Target: a lattice parameter a of 5.08 Å ± 0.01 Å for HfTiO (P2/m). The setting varied is share of Ti replaced by Zr, and each run is a PBEsol calculation in VASP. The available settings are limited to 0, 25, 50, 75 and 100 %.

At 75 %, the starting point, the result is 5.04 Å. This is too low, and a single run does not show which direction to take, so a second run is made at 25 %. It gives 4.96 Å. On a straight-line estimate the target falls at about 100 %, so the next run is at the nearest setting, 100 %. It gives 5.08 Å. The result falls within the tolerance, which completes the search.

All of the runs described above are given in the following table, in the order in which they were made.

| share replaced (%) | a (Å) |
|---|---|
| 75 | 5.04 |
| 25 | 4.96 |
| 100 | 5.08 |